## BaTe (rock salt): thickness of a film with (110) faces required for a given electron affinity

Calculations with PBEsol in VASP were used to find at which thickness of a film with (110) faces the electron affinity of BaTe (rock salt) came to 2.793 eV, within 0.030 eV. The runs were restricted to the following settings: 4.9, 9.8, 14.8 and 19.7 Å.

The run at 9.8 Å came first and gave 2.587 eV. Because the value was too low and the direction of change was not yet known, 14.8 Å was tried next, with a result of 2.719 eV. Since the previous step had not gone far enough, the next run went on to 19.7 Å. It gave 2.798 eV. The result lay within the tolerance around the target of 2.793 eV, so no further run was made.